This section asks which biaxial strain in the (11-20) plane gives AlGa2P3 (P3m1) a density of 3.457 g/cm³, within 0.005 g/cm³. Each run is a PBE calculation in VASP. Runs can be carried out at -1, -0.5, 0, +0.5 and +1 % but not in between or beyond these settings.

At 0 %, the starting point, the result is 3.442 g/cm³. So far the value is too low. Since stretching a crystal usually lowers its density, the next run moves to the side that this points to, with -0.5 %, and gives 3.467 g/cm³. The target of 3.457 g/cm³ falls in the gap between two neighbouring settings, -0.5 % and 0 %. Since neither result is within the tolerance, there is no setting to report. The best available is -0.5 %, which gives 3.467 g/cm³, and a linear estimate between the two places the target at about -0.30 %.